Searching films with (010) faces for a given electron affinity

Target: an electron affinity of 3.97 eV, give or take 0.10 eV. Candidates: 14 films with (010) faces. Method: HSE06+D3(BJ) in VASP, one crystal per run. The crystal structures were relaxed beforehand with PBEsol, a different method from the one used here. Known band gaps of the candidates, from earlier calculations:

| candidate | crystal structure | film | band gap (eV) |
|---|---|---|---|
| AlH3(010) | Pnnm | 11.0 Å | 4.0 |
| LaCO(010) | C2/m | 4.0 Å | 4.7 |
| SrCaH4(010) | Pmc2_1 | 6.9 Å | 3.6 |
| In3Sb2P(010) | Imm2 | 6.7 Å | 0.9 |
| Al2In3SbAs4(010) | Cm | 8.5 Å | 1.7 |
| Mg4TeSe3(010) | Cm | 10.8 Å | 3.5 |
| GeSnN2(010) | Ima2 | 7.7 Å | 2.1 |
| AlB3As2P2(010) | Cm | 3.4 Å | 2.1 |
| LiAsSe2(010) | Cc | 5.4 Å | 1.7 |
| Ga3InSbAs3(010) | Cm | 10.4 Å | 1.3 |
| MgSnO2(010) | P2_1/m | 7.0 Å | 2.7 |
| BiSbTe2S(010) | Cm | 8.4 Å | 1.0 |
| CdHg2Te3(010) | Imm2 | 20.7 Å | 1.0 |
| MgZn3SeS3(010) | Cm | 9.7 Å | 3.7 |

The choice is guided by earlier results for films with (010) faces, in which a larger band gap mostly meant a smaller electron affinity.

Starting with Mg4TeSe3(010), we get an electron affinity of 3.13 eV. Too low. So next a crystal with a smaller band gap: MgSnO2(010), whose band gap is 2.7 eV. It gives 2.49 eV. That is further off, although the band gap of MgSnO2(010) pointed the other way. So the band gap is only a guide. The search continues. Since that is too low, we pick a crystal with a smaller band gap, namely BiSbTe2S(010) at 1.0 eV. It gives 4.00 eV. That matches the target of 3.97 eV, so this crystal is the one, found after three runs.